Finding a specified maximum zone-centre phonon frequency without LO shift among crystals that contain tantalum

We look for a crystal among 12 crystals that contain tantalum whose maximum zone-centre phonon frequency without LO shift is 368 cm⁻¹, to within 20 cm⁻¹. Each candidate is calculated separately with PET-OMAD-S, using UPET. For each candidate, the mean nearest-neighbour distance is known from previous calculations, as listed here.

| candidate | structure | mean nearest-neighbour distance (Å) |
|---|---|---|
| TaCuSe3 | Amm2 | 2.456 |
| TaW2 | Fmmm | 2.728 |
| TaCu2Ir | P4/mmm | 2.629 |
| HfTaV2N4 | P3m1 | 2.108 |
| ZrTaGe2 | Pmmm | 2.674 |
| TiTaNbC3 | I4mm | 2.157 |
| TiTaSi | P4/nmm | 2.594 |
| TaNb2C3 | I4/mmm | 2.210 |
| TaNb5CN5 | P3m1 | 2.165 |
| HfTaWN3 | P3m1 | 2.178 |
| Ta4V6SiGe | P-3m1 | 2.568 |
| ZrTa4WC6 | P3m1 | 2.215 |

Previous results for crystals that contain tantalum suggest a rule we can use here: a larger mean nearest-neighbour distance mostly comes with a lower maximum zone-centre phonon frequency without LO shift. We pick candidates accordingly. We begin with ZrTaGe2. Result: 291 cm⁻¹. That is too low, so a crystal with a smaller mean nearest-neighbour distance is next: TiTaSi, with a mean nearest-neighbour distance of 2.594 Å. It gives 381 cm⁻¹. This crystal is therefore the one we were looking for, and the search ends after two runs.